This entry searches 11 films that contain lanthanum for one with an ionisation energy of 5.3 eV, within 0.1 eV. Candidates are calculated one by one with r2SCAN in VASP. The calculations use structures relaxed beforehand with PBEsol.

Known band gap, taken from earlier calculations, per candidate:

| candidate | crystal structure | film | band gap (eV) |
|---|---|---|---|
| La2MgHfSO5(11-20) | – | 11 Å, S at the surface | 3.5 |
| LaLuCO(11-20) | R3m | 7.1 Å | 0.9 |
| LaY2ScO6(010) | – | 8 Å, Sc at the surface | 3.3 |
| LaH2F(11-20) | P6/mmm | 4.1 Å | 3.7 |
| La3B3S2O7(010) | – | 8 Å, S at the surface | 2.3 |
| LaAlH6(11-20) | R-3m | 16.1 Å | 2.7 |
| LaSi(010) | Pnma | 4.0 Å | 0.4 |
| La2YCu3O6(110) | C2/m | 3.6 Å | 2.1 |
| LaCO(010) | C2/m | 7.9 Å | 3.2 |
| La2ScAlO6(11-20) | R-3 | 11.1 Å | 4.3 |
| La3B3Se2O7(010) | – | 8 Å, Se at the surface | 1.9 |

For films that contain lanthanum, band gap and ionisation energy mostly rise together: a larger band gap, a higher ionisation energy. This guides which candidate comes next.

Starting with La2MgHfSO5(11-20) gives an ionisation energy of 7.3 eV. Too high. Next is a crystal with a smaller band gap, La3B3Se2O7(010) at 1.9 eV. Result: 5.3 eV. That matches 5.3 eV. Search done after two runs.